We calculate the formation energy of 9 crystals that contain niobium one after another, with PET-OMat-S in UPET 0.3.1, until one lands within 0.020 eV/atom of -0.187 eV/atom.

Earlier calculations give the mean nearest-neighbour distance of each candidate:

```
candidate           mean nearest-neighbour distance (Å)
NbW3Si8 (C2/m)                                   2.6352
NbAl (WC type)                                   2.8692
TiNbC2 (P-6m2)                                   2.2459
Nb2NiWMo4 (P4/mmm)                               2.7394
Nb2CN (Imma)                                     2.1944
TiTa2NbCo8 (P3m1)                                2.4833
TaNbCo4 (P-6m2)                                  2.4967
Ta7NbN8 (P-6m2)                                  2.2138
Ti3NbSi2Ge2 (Pmmm)                               2.6229
```

In crystals that contain niobium, a larger mean nearest-neighbour distance usually comes with a higher formation energy, according to earlier results. The search relies on this.

The search begins with TiTa2NbCo8, whose formation energy is -0.230 eV/atom. The result falls short of the target. We move to a larger mean nearest-neighbour distance and pick TaNbCo4 (2.4967 Å), which gives -0.185 eV/atom. The result matches the target of -0.187 eV/atom within the tolerance. This is the crystal the search looks for.